Among 11 crystals of space group I4mm that contain aluminium, the aim is to find one with a formation energy of -0.315 eV/atom, within 0.040 eV/atom, by calculating the formation energy with PET-OMAD-S in UPET 0.3.1 for one candidate after another. The table below summarises the mean nearest-neighbour distance of the candidates, known from earlier calculations.

| candidate | mean nearest-neighbour distance (Å) |
|---|---|
| YAlInN3 | 2.0870 |
| ScAlGaN3 | 2.0287 |
| YAlInSb3 | 2.9060 |
| LaAl3Au | 2.6675 |
| Sc3AlInN5 | 2.1282 |
| ScAlInN3 | 2.0758 |
| AlCuAg | 2.5894 |
| AlCuRu | 2.5323 |
| Ti6TaNb5Al12 | 2.8032 |
| YAlInAs3 | 2.6888 |
| YAlInP3 | 2.5751 |

The choice is guided by earlier results for crystals of space group I4mm that contain aluminium: in these, a larger mean nearest-neighbour distance mostly comes with a higher formation energy. The search starts with YAlInAs3, which gives -0.510 eV/atom. With the result below the target, Ti6TaNb5Al12 is chosen for its larger mean nearest-neighbour distance of 2.8032 Å. It gives -0.333 eV/atom. Since this is within the tolerance of the target value, this crystal is the one that was looked for, found after two runs.